## Searching films that contain gallium for a target ionisation energy

We want to find, among 10 films that contain gallium, one with an ionisation energy of 5.62 eV, give or take 0.03 eV. Candidates are calculated one after another with LDA in CP2K 2026.2. The crystal structures were relaxed beforehand with PBEsol.

The band gap of each candidate is already known from earlier calculations and is listed below.

\begin{tabular}{lrrr}
\hline
candidate & crystal structure & film & band gap (eV) \\
\hline
Ga2In2BiP3(010) & Cm & 10.2 Å & 0.6 \\
Ga2In2SbAs3(11-20) & R3m & 10.6 Å & 0.6 \\
Al2GaBSb2As2(010) & Cm & 10.0 Å & 0.7 \\
GaAlN2(11-20) & P3m1 & 4.7 Å & 1.6 \\
AlGa3O6(100) & – & 12 Å, Al at the surface & 2.4 \\
AlGa3As2P2(11-20) & R3m & 3.9 Å & 1.7 \\
Ga5As2P3(11-20) & R3m & 5.9 Å & 0.2 \\
GaInSb2(11-20) & P3m1 & 4.5 Å & 1.3 \\
AlGa4P2N3(11-20) & R3m & 6.8 Å & 1.2 \\
Sc2GaN3(001) & I4/mmm & 13.2 Å & 0.2 \\
\hline
\end{tabular}

Earlier results for films that contain gallium show that those with a larger band gap mostly have a higher ionisation energy, which guides the choice.

We start with Al2GaBSb2As2(010), which gives 5.18 eV.

This is below the target, so we move to a crystal with a larger band gap, namely AlGa4P2N3(11-20) (1.2 eV), which gives 5.49 eV.

The linear estimate from the last two results is a band gap of about 1.4 eV. The closest remaining candidate is GaInSb2(11-20), at 1.3 eV, which gives 5.20 eV.

Contrary to the rule of thumb, GaInSb2(11-20) takes us further from the target. The band gap evidently does not decide everything, and we carry on. Since the value is too low, a crystal with a larger band gap comes next. That is AlGa3As2P2(11-20), at 1.7 eV, and it yields 5.61 eV.

That makes this the crystal we were after, and the search is complete.